# A worked search: matching a target band gap among crystals of two elements

Our question: among 13 crystals of two elements, which one has a band gap of 2.038 eV, to within 0.200 eV? Each candidate is calculated separately with B3LYP in VASP 6.6.1. The geometry of each crystal comes from an earlier relaxation with r2SCAN, a separate method. Each candidate's mean atomic mass is known in advance and appears in the table.

| candidate | structure | mean atomic mass (u) |
|---|---|---|
| BeTe | zinc blende | 68.31 |
| SiTe2 | I-42d | 94.43 |
| MgTe | zinc blende | 75.95 |
| AlN | wurtzite | 20.49 |
| TiO2 | P6_222 | 26.62 |
| SnO2 | P6_222 | 50.24 |
| CdS | P6_3mc | 72.23 |
| InP | wurtzite | 72.90 |
| SiS2 | I-42d | 30.74 |
| Si5Ge | P3m1 | 35.51 |
| InSb | zinc blende | 118.29 |
| WSi2 | P6_222 | 80.00 |
| MoN2 | P6_3/mmc | 41.32 |

Earlier results for crystals of two elements show that those with a higher mean atomic mass mostly have a smaller band gap. We can use this to guide our choice.

Starting with AlN, we get a band gap of 6.221 eV. To bring the value down toward the target, we try SiTe2, with a higher mean atomic mass of 94.43 u. The result is 2.154 eV. This crystal matches the target closely enough, and the search is complete.